### Crystals of three elements: search for a crystal with the required volume per atom

The task was to find which of 13 crystals of three elements has a volume per atom of 10.0 Å³, within 0.6 Å³. The volume per atom was calculated for one candidate at a time with PET-OMAD-S in UPET. The table below gives the known mean atomic mass for every candidate.

```
candidate         mean atomic mass (u)
Nb6BiSb (Pm-3)                   111.0
ZnHgSe2 (P3m1)                   106.0
MoGeC2 (P3m1)                     48.2
Ca2NCl (R-3m)                     32.4
ScAgO2 (R-3m)                     46.2
WSnO5 (I4mm)                      54.6
MgHg4S5 (R3m)                     98.7
Mg3CdAg4 (Im-3m)                  77.1
Ca2SbCl (P3m1)                    59.3
Lu2H2C (I-4m2)                    72.8
Nb2VB6 (R-3m)                     33.5
TaVRe (Imma)                     139.4
LiZr2Sb3 (P-4m2)                  92.4
```

The candidates were ordered using a trend found in earlier results for crystals of three elements: those with a higher mean atomic mass mostly had a larger volume per atom.

The search started with Mg3CdAg4, which gave 17.8 Å³. To bring the value down, a lower mean atomic mass was needed. Nb2VB6, at 33.5 u, was calculated and returned 8.7 Å³. A linear estimate from the last two results placed the target near a mean atomic mass of 39.7 u. The closest remaining candidate, ScAgO2 at 46.2 u, returned 13.5 Å³. The search ended without a match. Based on the results so far and the rule that guided the search, the wanted crystal was expected to have a mean atomic mass between 33.5 u and 46.2 u, but none of the untried candidates fell in that range. The closest result was that of Nb2VB6, at 8.7 Å³.